Calculations with SevenNet-l3i5 in SevenNet 0.13.0 are used to locate the share of Mg replaced by Cd at which the Debye temperature of MgZnO2 (R3m) equals 359 K to within 10 K. Runs are available only at 0, 33.3, 66.7 and 100 %.

The search starts at 100 %, where the value is 281 K.
The starting run, at the edge of the range, returned a value below the target. This leaves settings on a single side. The run with 66.7 % follows and yields 328 K.
The last two results, joined by a straight line, point to about 45 %. We run the nearest available setting, 33.3 %, and obtain 391 K.
No setting meets the target. The neighbours 33.3 % and 66.7 % bracket 359 K without either falling within the tolerance. 66.7 % comes closest, at 328 K, and linear interpolation places the target near 50 %.